### Exercise: choosing from crystals of space group Pm by band gap

Out of 13 crystals of space group Pm, the aim was to find one with a band gap of 2.240 eV, allowing 0.090 eV. Candidates were calculated one after another with RPBE in Quantum ESPRESSO. Before these calculations, the crystal structures had been relaxed with PBE. Before any runs were made, the mean atomic mass of every candidate was available, and the table listed it.

```
candidate    mean atomic mass (u)
ScAl2InN4                      34
Si5GeN8                        23
Y3Sc4InN8                      42
ScAlGaInN4                     39
PdPt3Si2Ge2                   112
ZrTi2MoSi4                     49
YGa2BN4                        37
ZnBe2Al2Cu                     33
Ti3NiPd4Si8                    53
ZnBe2Al2Pd                     41
Si5PbN8                        33
ScGa2InN4                      44
CoNi3Si2Ge2                    55
```

Earlier data on crystals of space group Pm showed a higher mean atomic mass mostly paired with a smaller band gap. The next candidate was chosen with this in mind.

For the first candidate, ScAlGaInN4, the calculation gave 2.020 eV.

The value lay below the target, so the search moved to a lower mean atomic mass. For ScAl2InN4, with 34 u, the calculation gave 2.219 eV.

The value was close enough to 2.240 eV, and the search stopped with this crystal.